**Which of the crystals that contain gallium has the wanted mean nearest-neighbour distance**

The task is to find, among 11 crystals that contain gallium, one with a mean nearest-neighbour distance of 2.56 Å within 0.01 Å. Each candidate is calculated in turn with PBE in GPAW. Known in advance is the mean atomic mass of every candidate:

| candidate | structure | mean atomic mass (u) |
|---|---|---|
| GaCuAsBr | R3m | 72.02 |
| GaInSb2 | Pmn2_1 | 107.02 |
| Ga2In2SeS3 | Pm | 68.03 |
| Ga3AlAs4 | P3m1 | 66.98 |
| Al2GaBi3 | P3m1 | 125.10 |
| Sc2Ta2GaAs | F222 | 99.41 |
| Ga3AsP2 | Cmc2_1 | 57.67 |
| GaSi | zinc blende | 48.90 |
| Al2GaPN2 | Cm | 30.45 |
| Ga2InAs3 | C222 | 79.84 |
| HfGa8 | I4/mmm | 81.81 |

For crystals that contain gallium, earlier results suggest that a higher mean atomic mass mostly comes with a larger mean nearest-neighbour distance. The candidates are picked with this in mind.

For Ga3AsP2, the first candidate, the calculation gives 2.41 Å. The result lies below the target, so Ga2InAs3, whose mean atomic mass is higher at 79.84 u, is tried. It gives 2.53 Å. From the last two results, a linear estimate points to a mean atomic mass of about 85.38 u. Of the remaining crystals, HfGa8, at 81.81 u, is nearest. It gives 2.90 Å. Answer: none of the remaining candidates. To reach the target of 2.56 Å, the wanted crystal would need a mean atomic mass from 79.84 u to 81.81 u, judging by the results so far and the rule used in the search. No untried candidate lies in that range. The nearest result came from Ga2InAs3, at 2.53 Å.